**TiNbRu2 (Pmma): finding the right biaxial strain in the (001) plane for a target mean nearest-neighbour distance**

Task: tune the biaxial strain in the (001) plane until TiNbRu2 (Pmma) has a mean nearest-neighbour distance of 2.6524 Å, within 0.0010 Å. All runs are PBE in VASP. The available settings are limited to -2, -1, 0, +1 and +2 %, and the answer must be sought among these.

Starting point 0 %, result 2.6464 Å. With the value too low and knowing that stretching a crystal usually moves its atoms apart, we step over to +1 %. That run gives 2.6518 Å. That matches 2.6524 Å within the tolerance. Search finished.